A crystal with a chosen mean nearest-neighbour distance among crystals that contain tin

This search covers 11 crystals that contain tin. The target mean nearest-neighbour distance is 1.86 Å, within 0.05 Å. Candidates are calculated one after the other with PBE+D3 in SIESTA. The table gives the known mean atomic mass of each candidate.

| candidate | structure | mean atomic mass (u) |
|---|---|---|
| Ge3Sn3N8 | R3 | 49.01 |
| GeSnSb4Te8 | Cm | 121.37 |
| Si2SnS3O3 | P1 | 35.45 |
| SnNCl | P3m1 | 56.06 |
| Sn4Se3S5 | Cm | 72.67 |
| Ge3Sn3As8 | R3 | 83.81 |
| Zn4Si2GeSnN8 | P1 | 38.82 |
| SrSnO3 | R-3 | 50.87 |
| K2SnTe3 | Cmce | 96.62 |
| SiGe5Sn2 | Fmm2 | 78.58 |
| ZnSnO3 | C2/m | 46.42 |

The choice uses a trend seen before in crystals that contain tin. Crystals of this kind with a higher mean atomic mass mostly have a larger mean nearest-neighbour distance.

Sn4Se3S5 is calculated first. The mean nearest-neighbour distance is 2.66 Å. The result is too high. Next is a crystal with a lower mean atomic mass: Si2SnS3O3, with 35.45 u. It gives 1.85 Å. It meets the target of 1.86 Å within the tolerance. The search stops after two runs.